Search over share of Li replaced by Pb for Li3Sb (Fm-3m). Goal: distance to the site's neighbours = 2.99 Å within 0.01 Å. Runs: PBE, VASP 6.6.1. Runs are available only at 0, 4.17, 8.33 and 16.67 %.

The first calculation, at 4.17 %, gives 2.92 Å. Below target, direction unknown from one point. Second run at 8.33 % gives 2.94 Å. A line through the last two results gives about 18.7 %. Nearest setting is 16.67 %, result 2.99 Å. The result is close enough to 2.99 Å. Search ends.